This search looked for a minimum direct gap of 3.0 eV, within 0.2 eV, among 11 crystals that contain potassium. The minimum direct gap was computed candidate by candidate with HSE06@PBE in GPAW. The calculations used structures relaxed beforehand with PBEsol. The mean atomic mass of each candidate was already known and is listed below.

```
candidate	structure	mean atomic mass (u)
K2SnSe3	P-1	72.30
K5AgSe3	P-62m	60.03
KTaF6	P4_2/mcm	41.75
K2BaMgP2O8	P-3m1	30.70
CsKICl	P4/mmm	83.59
KLiSb2F12	R-3m	32.35
KLuS2	R-3m	69.55
K2PdBr4	P4/mmm	72.03
K2PtH4	I4/mmm	39.62
K2MgH4	I4/mmm	15.22
KCl	rock salt	37.27
```

The choice of candidates followed a trend seen in earlier results for crystals that contain potassium: where the mean atomic mass was higher, the minimum direct gap was mostly smaller.

For K2BaMgP2O8, the first candidate, the result was 7.5 eV. Since the value exceeded the target, K2PdBr4 was chosen for its higher mean atomic mass of 72.03 u. Its result was 2.6 eV. The last two results, joined by a straight line, pointed to a mean atomic mass of about 68.66 u. Among the remaining crystals, KLuS2 was closest at 69.55 u, giving 4.3 eV. The search, aimed at 3.0 eV, stopped with no candidate left to try in the indicated range. The data collected and the rule guiding the search put the mean atomic mass of the wanted crystal between 69.55 u and 72.03 u. The closest value obtained was 2.6 eV, for K2PdBr4.